**Searching crystals that contain tellurium for a given band gap**

Here the task is to find, among 10 crystals that contain tellurium, a crystal whose band gap is 0.975 eV, with a tolerance of 0.060 eV. Each candidate is calculated separately with HSE06@PBE, running GPAW. The crystal structures had been relaxed beforehand with a different method, PBEsol.

The following table gives the mean atomic mass of the candidates, which is known beforehand.

```
candidate,structure,mean atomic mass (u)
Na4Ag4Te2SeS,I4mm,74.14
ZnBeTe2,P3m1,82.40
RbLuTe2,I4/mcm,128.91
ZnTe,P6_3mc,96.49
RbLuTe2,R-3m,128.91
Al6TeO12,R-3,25.34
OsSnTe,Pmn2_1,145.51
Zn3CdTe4,Pm,102.37
Mg2Cd4Te5Se,Cm,101.27
MgZnPb3Te5,Cm,134.93
```

Among crystals that contain tellurium, a higher mean atomic mass has mostly gone with a smaller band gap in earlier results, so I let that steer the search.

My first choice is Al6TeO12, with a result of 5.258 eV.

Too high, then. I move to OsSnTe, whose mean atomic mass is higher at 145.51 u, and get 0.945 eV.

That meets the target 0.975 eV within the tolerance, so the search ends with this crystal.